We want to find the share of Ge replaced by Al at which Hf2Ge (I4/mcm) has a lattice parameter a of 6.73 Å, within 0.01 Å. The runs are done with PBEsol, using VASP. We should keep in mind that runs can only be made at the following settings: 0, 25, 50, 75 and 100 %.

We begin at 75 % and obtain 6.69 Å. We are too low, but one run does not show which direction raises the value. A second run at 50 % gives 6.64 Å. From a linear estimate based on the last two runs, the target should lie near 95 %. The run at 100 %, as close as the settings allow, gives 6.75 Å. So the search stops short. The results for 75 % and 100 %, which are adjacent settings, bracket the target of 6.73 Å, but neither is close enough. Of the two, 100 % comes nearer, at 6.75 Å. Drawing a straight line between them, the target would be reached at about 92 %.

Set out in sequence, the runs just described are as follows.

```
share replaced (%)	a (Å)
75	6.69
50	6.64
100	6.75
```